We want a crystal with a mean nearest-neighbour distance of 1.206 Å, give or take 0.020 Å, from a set of 13 crystals that contain iron. Each candidate gets its own PET-OMat-S+D3(BJ) calculation in UPET.

Already known for all candidates is the mean atomic mass, listed below.

```
candidate         structure  mean atomic mass (u)
BaMgFeH6              F-43m                  24.8
RbFeF3     cubic perovskite                  39.7
BaHfFe2O6                R3                  52.4
NaFeN                P6_3mc                  30.9
FeTeS                Pmn2_1                  71.8
Fe2Si3                P-4c2                  39.2
FeAs2                  Pnnm                  68.6
BaSrFeH6              F-43m                  31.9
Ga3Fe              P4_2/mnm                  66.3
FeC5O5                 C2/c                  17.8
FeSeS                  P2/m                  55.6
FeS2                   Pnnm                  40.0
FeB2                   Pnma                  25.8
```

Among crystals that contain iron, a higher mean atomic mass has mostly gone with a larger mean nearest-neighbour distance in earlier results. That guides the choice here.

We start with FeAs2 and get 2.337 Å. Since the result is too high, we turn to FeC5O5, which has a lower mean atomic mass (17.8 u). It gives 1.213 Å. This is the one. No further candidates are needed.